This section looks among 11 crystals that contain sulfur for one whose minimum direct gap lies within 0.1 eV of 0.5 eV. Each candidate was calculated in turn with PBEsol in GPAW 26.7.0. The crystal structures were relaxed beforehand with a different method, PBE.

The candidates and their known mean atomic masses are as follows.

| candidate | mean atomic mass (u) |
|---|---|
| Pb2SeS (P-4m2) | 131 |
| MgCd2SnS4 (Pmm2) | 62 |
| MgPbSeS (R3m) | 86 |
| Mg2SeS (P-4m2) | 40 |
| Li2NbPS6 (R3) | 33 |
| Li2CuTeS3I (Cm) | 54 |
| Zn2Hg2SeS3 (Pmm2) | 88 |
| Zn3CdTe3S (Pmm2) | 90 |
| NaBiS2 (Fdd2) | 74 |
| Ge2Se3S (C2) | 69 |
| Sc2PbS4 (Pnma) | 61 |

The choice was guided by earlier results for crystals that contain sulfur, in which a higher mean atomic mass mostly came with a smaller minimum direct gap.

I began with Li2NbPS6, which gave 1.1 eV. To bring the value down, I chose Li2CuTeS3I, whose mean atomic mass is higher at 54 u. Its result was 1.1 eV. With the result too high, a higher mean atomic mass was called for, and NaBiS2 (74 u) came next, giving 1.2 eV. The result for NaBiS2 moved away from the target, against the rule of thumb, so the mean atomic mass is not all that counts. As the result was above the target, the next candidate needed a higher mean atomic mass. Zn3CdTe3S, with 90 u, gave 0.5 eV. This crystal is the one that was sought, and the search ended after four runs.